Calculations with PBE in VASP seek the share of S replaced by Se at which the volume per atom of CdS (zinc blende) equals 26.16 Å³, within 0.20 Å³. Runs can be made at 0, 25, 50, 75 and 100 % only.

The first run, at 50 %, gives 27.90 Å³. The value is too high. With only one run, the direction is unclear. A run at 100 % gives 29.81 Å³. The last two runs define a straight line. It meets the target at about 4 %. The next run is at 0 %, the nearest setting. The result is 26.10 Å³. The value is within the tolerance of the target, so the search stopped.